## Tuning the mean nearest-neighbour distance of CrSi2 (P6_422) through the strain along [0001] under uniaxial stress

The strain along [0001] under uniaxial stress is varied until the mean nearest-neighbour distance of CrSi2 (P6_422) lies within 0.0030 Å of 2.4359 Å. The mean nearest-neighbour distance is obtained with PBEsol in VASP. Only the settings -1.2, 0, +1.2 and +2.4 % are available for calculation.

A first calculation at 0 % gives 2.4534 Å.

The search has so far given a value that is too high. We used the fact that stretching a crystal usually moves its atoms apart to choose the next setting. That setting is -1.2 %. The result is 2.4339 Å. This result matches the target of 2.4359 Å within the tolerance. The search ends here, after two runs.